### Looking among crystals of space group Cmmm for one with a given volume per atom

Here 12 crystals of space group Cmmm are screened for a volume per atom of 18.524 Å³, with a tolerance of 0.800 Å³, by calculating one candidate after the other with AM05 in SIESTA. The mean atomic mass, known beforehand for all candidates, is given in the table below.

\begin{tabular}{lr}
\hline
candidate & mean atomic mass (u) \\
\hline
Ta2O5 & 63.1 \\
TiSi & 38.0 \\
SrCaPd4P4 & 67.7 \\
TiTa2Co9 & 78.3 \\
VSnO4 & 38.9 \\
AlIn3Pt2 & 126.9 \\
V2O5 & 26.0 \\
TlBiCl4 & 92.5 \\
AlIn3Ni2 & 81.5 \\
Nb2O5 & 38.0 \\
TlAsCl4 & 70.2 \\
WMo & 139.9 \\
\hline
\end{tabular}

The choice of candidates is guided by earlier results for crystals of space group Cmmm, in which a higher mean atomic mass has mostly gone together with a larger volume per atom.

First up is VSnO4, with a result of 11.153 Å³.

As the result lies below the target, the search continues with SrCaPd4P4, where the mean atomic mass is higher at 67.7 u, and obtains 16.804 Å³.

The last two results, joined by a straight line, suggest a mean atomic mass of about 76.5 u. That makes TiTa2Co9 the next choice, with 78.3 u, and it returns 11.284 Å³.

The result for TiTa2Co9 moved away from the target, against the rule of thumb, so the mean atomic mass is evidently not all that matters. The search continues regardless. As the result lies below the target, the search continues with AlIn3Pt2, where the mean atomic mass is higher at 126.9 u, and obtains 20.599 Å³.

As the result lies above the target, the search continues with TlBiCl4, where the mean atomic mass is lower at 92.5 u, and obtains 35.799 Å³.

For TlBiCl4 the value went the wrong way despite the rule of thumb, which shows that the mean atomic mass alone does not decide the outcome. Even so, the search goes on. As the result lies above the target, the search continues with AlIn3Ni2, where the mean atomic mass is lower at 81.5 u, and obtains 18.096 Å³.

This is the one we were after, which ends the search after six runs.